### The pressure at which Y2TaNbO8 (P2) attains a given lattice parameter b

Calculations with PET-OMAD-S in UPET serve to find the pressure at which the lattice parameter b of Y2TaNbO8 (P2) equals 5.24 Å within 0.01 Å. Runs could be performed at 0, 4, 8 and 12 GPa and at no other settings.

The first run, at 0 GPa, gives 5.42 Å. The value so far is too high. Since pressure usually shortens the lattice parameters, the next setting is 8 GPa, which gives 5.29 Å. A straight line through the last two runs reaches the target at about 11.1 GPa. The nearest available setting, 12 GPa, gives 5.24 Å. This falls within the tolerance, which concludes the search.